We search 9 crystals that contain tin for one with a band gap of 4.3 eV within 0.2 eV, calculating the band gap with HSE06 in VASP for one candidate at a time. Before these calculations, the crystal structures are relaxed with PBEsol.

We list the known mean atomic mass of all candidates below.

| candidate | mean atomic mass (u) |
|---|---|
| ZnSnN2 (R3m) | 53 |
| ZnSn5BiAsP2 (Amm2) | 100 |
| Ge4SnTe2S3 (R3m) | 76 |
| Sn2SeS (P3m1) | 87 |
| Sr2ZrSnO6 (I4/m) | 48 |
| TiGe2SnO8 (Cmmm) | 37 |
| Lu2Sn2O7 (Fd-3m) | 64 |
| TiPtSn (half-Heusler) | 121 |
| Li2SnBr4Cl2 (I4/mmm) | 58 |

For crystals that contain tin, earlier results link a higher mean atomic mass to a smaller band gap in most cases, which directs the search.

1. For ZnSn5BiAsP2, the first candidate, we obtain a band gap of 0.0 eV.
2. The value falls short of the target, and we choose Sr2ZrSnO6, whose mean atomic mass is lower at 48 u. It gives 6.0 eV.
3. The straight line through the last two results meets the target at a mean atomic mass of about 63 u, so Lu2Sn2O7, with 64 u, comes next. It gives 4.4 eV.

This crystal is the one sought, and the search ends.